Using PBE in VASP, the volume per atom of HgCdTe2 (P3m1) is calculated at several values of the strain along [1-100] under uniaxial stress until it comes to 36.633 Å³, within 0.020 Å³. The calculations are limited to -1.2, 0, +1.2 and +2.4 %, and no other settings are possible.

At −1.2 % the result is 36.475 Å³. Current value: too low. Because stretching a crystal usually gives it more volume, the search moves toward +1.2 %. Result: 36.766 Å³. The linear estimate from the last two runs is about +0.1 %. The nearest setting that can be used is 0 %. It gives 36.623 Å³. This is within the tolerance, so the search stops here.